Among 15 crystals of four elements, we seek one whose mean nearest-neighbour distance equals 2.213 Å within 0.050 Å, evaluating the candidates one after another with PBEsol in VASP.

The mean atomic mass is already known for every candidate and is listed in the table below.

```
candidate,structure,mean atomic mass (u)
BaSrTi2O6,Pm,41.67
AlGa3AsP3,Amm2,50.50
ScAl2In3N6,C2,43.95
BaY2NiO5,Immm,50.43
Hf2TiSi3O12,P2,37.84
AlGa6As3P4,R3m,56.71
Ga2In2Te3Se,Fmm2,103.86
Al2B2SbN3,Cm,29.92
Al2GaIn3Sb6,P3m1,99.89
LaTi2BiO6,P4/mmm,53.96
HfGeSn2O8,Pmmm,51.38
BaPbPI,Pmm2,125.60
CuAgAuBi,P3m1,144.34
CsRbGeI6,F-43m,116.93
ScNb2GaO8,C222,35.71
```

The choice of candidates was guided by earlier results for crystals of four elements, in which a higher mean atomic mass mostly came with a larger mean nearest-neighbour distance.

1. The search starts with CuAgAuBi, for which the mean nearest-neighbour distance is 2.731 Å.
2. The result is above the target, so Al2GaIn3Sb6, with a lower mean atomic mass of 99.89 u, is calculated next and gives 2.720 Å.
3. To bring the result down, we choose a crystal with a lower mean atomic mass, AlGa6As3P4 at 56.71 u, which gives 2.380 Å.
4. Following a linear estimate of about 35.50 u for the mean atomic mass, we choose ScNb2GaO8, the closest remaining candidate at 35.71 u, and obtain 1.952 Å.
5. The straight line through the last two points reaches the target at a mean atomic mass near 48.52 u, and BaY2NiO5, whose mean atomic mass of 50.43 u is closest among those left, yields 2.187 Å.

Its value matches the target of 2.213 Å within the tolerance, so this crystal is the one the search was looking for.